For ZnHg6Te6Se (R3m), I searched for the strain along [0001] under uniaxial stress that brings the volume per atom to 33.09 Å³ ± 0.02 Å³. All runs used PBEsol in VASP. The available settings are limited to -1, 0, +1 and +2 %, and I have no runs at any other value.

I started at 0 % and obtained 32.84 Å³. The last value was too low. Because stretching a crystal usually gives it more volume, I chose +1 % for the next run, and it gave 32.97 Å³. From a straight line through the last two runs I expected the target near +1.9 %. The run at +2 %, the nearest setting, gave 33.10 Å³. The result lies within the tolerance of the target, so no further runs are needed.